Locating a crystal with a given maximum atomic spin moment among films with (001) faces

Here the search runs over 8 films with (001) faces, seeking a maximum atomic spin moment of 1.835 μB within 0.020 μB. We compute one candidate at a time, with rev-vdW-DF2 in VASP. Note for reference: the atomic positions and cells were relaxed with PBEsol before these calculations were run. Earlier calculations give the following values of density of states near the Fermi level for the candidates.

```
candidate      crystal structure                     film  DOS within 0.2 eV of the Fermi level (states/eV per atom)
CoNi(001)                  Fd-3m                    5.2 Å                                                      1.496
MnAs(001)                   Pnma                    8.9 Å                                                      0.708
Co(001)                      fcc                    5.2 Å                                                      1.573
Co2Cu(001)                  P2/m                   12.1 Å                                                      1.109
Co3Ni2Pt(001)                  –  10 Å, Co at the surface                                                      1.338
CrB(001)                    Cmcm                    5.8 Å                                                      0.783
FeB(001)                    Pnma                    9.9 Å                                                      0.705
MnB(001)                    Pnma                    6.1 Å                                                      0.773
```

We choose with a rule drawn from earlier results for films with (001) faces: a higher density of states near the Fermi level mostly means a smaller maximum atomic spin moment. Our first choice is Co3Ni2Pt(001). Its maximum atomic spin moment is 1.898 μB. That is too high, so next we take a crystal with a higher density of states near the Fermi level: CoNi(001), whose density of states near the Fermi level is 1.496 states/eV per atom. It gives 1.832 μB. So this crystal is the answer, matching 1.835 μB closely enough.